## Crystals that contain indium screened for a target mean nearest-neighbour distance

Among 13 crystals that contain indium, one is sought with a mean nearest-neighbour distance of 2.0748 Å, within 0.0400 Å. Since each mean nearest-neighbour distance must be calculated with optB88-vdW in SIESTA 5.4.2, the candidates are taken one by one. The table below lists the candidates together with their mean atomic mass, which is already known.

| candidate | structure | mean atomic mass (u) |
|---|---|---|
| ScIn3O6 | R3 | 48.54 |
| InBN2 | P-6m2 | 38.41 |
| Al2InN3 | P3m1 | 35.13 |
| Sc2AlInN4 | Cmmm | 35.97 |
| ScGaIn2O6 | R3 | 44.03 |
| InCu2 | P6_3/mmc | 80.64 |
| Ga2In2Se3S | P3m1 | 79.76 |
| InAg | R-3m | 111.34 |
| Al2GaInP4 | Pm | 45.30 |
| Ga3InB2N6 | P3m1 | 35.80 |
| Na2In | I4/mcm | 53.60 |
| GaInBi2 | P3m1 | 150.63 |
| InCu3O2 | Pmma | 56.24 |

Among crystals that contain indium, a higher mean atomic mass has mostly been found together with a larger mean nearest-neighbour distance in earlier results. The search makes use of this.

We begin with Na2In, which gives 3.2208 Å.

The result exceeds the target. The next candidate therefore has a lower mean atomic mass: Ga3InB2N6 (35.80 u), which gives 1.7908 Å.

According to a straight line through the last two points, the target lies at a mean atomic mass of about 39.34 u. The remaining candidate closest to this is InBN2 (38.41 u), giving 1.9206 Å.

Too low. We move to a higher mean atomic mass and take ScIn3O6, whose mean atomic mass is 48.54 u. The result is 2.1289 Å.

The last two results indicate, by a linear estimate, a mean atomic mass of roughly 45.91 u. Among those left, Al2GaInP4 with 45.30 u is nearest, and its result is 2.4153 Å.

Against expectation, the result for Al2GaInP4 is further from the target than before. Other factors besides the mean atomic mass must play a role. We continue. Since the value lies above the target, ScGaIn2O6 follows, with its lower mean atomic mass of 44.03 u. It yields 2.0506 Å.

This agrees with the target of 2.0748 Å within the tolerance, which identifies the crystal sought after six runs.